### Selecting from crystals of space group R-3m that contain tellurium by elastic constant C12

Among 11 crystals of space group R-3m that contain tellurium, one with an elastic constant C12 of 19.88 GPa (tolerance 1.00 GPa) is sought. Candidates are calculated one after the other with PET-OMat-S in UPET 0.3.1. Previous calculations have established the formation energy of each candidate. These values are collected here.

| candidate | formation energy (eV/atom) |
|---|---|
| ZnPbTe2 | -0.28 |
| SnSb2Te2Se2 | -0.12 |
| Hg2TeS | 0.05 |
| ScTlTe2 | -0.94 |
| NiSnTe2 | -0.13 |
| In2Co3Te2 | 0.03 |
| GeBi2Te2Se2 | -0.05 |
| Pb2TeSe | -0.49 |
| Ga2TeN | 0.25 |
| GePb4Te5 | -0.33 |
| CdNiTe2 | -0.16 |

Among crystals of space group R-3m that contain tellurium, a higher formation energy has mostly gone together with a higher elastic constant C12 in earlier results. The search uses this as a guide. For Hg2TeS, the first crystal calculated, the result is 41.70 GPa. Since the value is too high, the next candidate is GePb4Te5, with a lower formation energy of -0.33 eV/atom. Its result is 19.22 GPa. This crystal is the one sought, and the search ends with two runs in total.